This section looks for a band gap of 5.41 eV, within 0.20 eV, among 12 crystals that contain oxygen. We compute the band gap of each candidate separately, with PBEsol+D3(BJ) in VASP. Before these calculations, the structures were relaxed with a different method, PBEsol. The table below gives the known mean atomic mass of each candidate.

| candidate | mean atomic mass (u) |
|---|---|
| SiO2 (C222_1) | 20 |
| ZnCuO2 (Pmma) | 40 |
| Ca3SiO (Imma) | 33 |
| SnO2 (P3_121) | 50 |
| LaSO (Cmce) | 62 |
| Sr2CuO3 (Immm) | 48 |
| Ca3BiPO8 (R3m) | 38 |
| Mg3Zn2O5 (Immm) | 28 |
| CsHSO4 (P2_1/c) | 33 |
| InAu3O2 (Pmma) | 123 |
| Ca3SbPO8 (R3m) | 31 |
| Ca3AsPO8 (R3m) | 27 |

Among crystals that contain oxygen, earlier results link a higher mean atomic mass to a smaller band gap in most cases. This guides the search. First comes InAu3O2. Its result is 0.00 eV. This lies below the target. We therefore try SnO2, whose mean atomic mass is lower, at 50 u. Its result is 1.75 eV. Since the result is too low, SiO2 comes next. Its mean atomic mass of 20 u is lower. The calculation gives 5.50 eV. This meets the target of 5.41 eV, so the search ends here.